**Using strain along [100] under uniaxial stress to steer Ta2Nb3C5 (Immm) toward a chosen volume per atom**

At which strain along [100] under uniaxial stress does the volume per atom of Ta2Nb3C5 (Immm) reach 11.011 Å³, within 0.006 Å³? We answer this with PET-OMAD-S calculations in UPET. Only the settings -1.5, -0.75, 0, +0.75 and +1.5 % are available, so the search is limited to these values.

The search opens with a run at +0.75 %, which gives 11.024 Å³.

Because stretching a crystal usually gives it more volume and the current value is too high, the next setting to try is -0.75 %. This yields 10.964 Å³.

The target lies between the results at -0.75 % and +0.75 %, so we run at 0 %, which lies between them. It gives 10.994 Å³.

The target of 11.011 Å³ lies between the results for 0 % and +0.75 %, which are neighbouring settings, but neither result is within the tolerance. The closest is +0.75 %, with 11.024 Å³. A straight line between the two results reaches the target at about +0.42 %.